We look for the share of In replaced by Au that brings the formation energy of In5Ni6Cu (Pmm2) to −0.16 eV/atom (tolerance 0.02 eV/atom), calculating with PBEsol in GPAW. The calculations can be run at 0, 40, 60, 80 and 100 % and at no other settings.

We start at 100 % and obtain 0.27 eV/atom.

60 % is tried next and gives 0.06 eV/atom. It was the only direction left, because the first run used an extreme setting and its value was too high.

A straight line through the last two runs reaches the target at about 18 %. The nearest available setting is 0 %, which gives −0.15 eV/atom.

This is within the tolerance, so the search ends.